This search goes through 10 crystals of space group F-43m, calculating the volume per atom of each in turn with PBE in VASP 6.6.1, until one reaches 14.8 Å³ within 0.6 Å³. Listed below: the known mean atomic mass of all candidates.

```
candidate  mean atomic mass (u)
HfTi4Si                    66.3
HfMoTe5                   130.3
Zn4SiN                     50.6
LiTa4O                    124.5
CaCu4Bi                    83.9
TiSiTe4                    97.7
Mg7Te                      37.2
Nb4C                       76.7
ZrH5                       16.0
AlInH4                     24.3
```

Guiding the choice is a trend from earlier results for crystals of space group F-43m: those with a higher mean atomic mass mostly have a larger volume per atom. For ZrH5, the first candidate, the volume per atom is 6.1 Å³. Too low. Turning to a higher mean atomic mass, the next candidate is Zn4SiN (50.6 u), which gives 14.8 Å³. The search ends here, after two runs: this crystal meets the target, 14.8 Å³.